Among 9 crystals of four elements, one is sought with a volume per atom of 28.03 Å³, within 0.60 Å³. Since each volume per atom must be calculated with PET-OMat-S in UPET 0.3.1, the candidates are taken one by one. For all candidates, the mean atomic mass is known in advance:

```
candidate     structure  mean atomic mass (u)
AlGaBiAs     I2_12_12_1                    95
Nb2InCoS2            Pm                    71
NaCrWS4            P2/m                    55
AlBSbAs            Pmm2                    59
TaNbCr4C6          Pmmm                    46
CdHgSeS          P222_1                   106
In3TlBi2Sb2          Cm                   151
Ce2FeRuSi2        P-4m2                    82
MnCrCo2Ge2        P-3m1                    62
```

Among crystals of four elements, a higher mean atomic mass has mostly been found together with a larger volume per atom in earlier results. The search makes use of this.

The search opens with NaCrWS4. Its volume per atom is 20.25 Å³.

The value is below the target, which points to a higher mean atomic mass. Accordingly, Ce2FeRuSi2 (mean atomic mass 82 u) is calculated and gives 19.13 Å³.

For Ce2FeRuSi2, the value moved away from the target, contrary to the rule of thumb. Evidently the mean atomic mass does not decide the outcome alone, and the search goes on. Since the value lies below the target, CdHgSeS follows, with its higher mean atomic mass of 106 u. It yields 28.42 Å³.

This crystal is therefore the one that was sought, and the search ends here.